### Biaxial strain in the (100) plane required for a given band gap of GeSnO4 (P2/c)

The biaxial strain in the (100) plane is sought at which GeSnO4 (P2/c) has a band gap of 4.22 eV, with a tolerance of 0.02 eV. Calculations with B3LYP in VASP 6.6.1 decide the question. The atomic positions and cell shapes come from an earlier relaxation with r2SCAN. Runs can be performed at -3.6, -2.4, -1.2 and 0 %, and at no other setting.

The search begins at 0 %, where the value obtained is 3.82 eV. An extreme setting was used first and gave a value below the target. The search is thus confined to the settings on the opposite side, of which -2.4 % is taken next. It yields 4.12 eV.

Assuming a straight line through the last two results, the target lies near -3.2 %. The run is made at the closest available setting, -3.6 %, and gives 4.22 eV. The deviation from 4.22 eV is within the tolerance. The search is complete after three runs.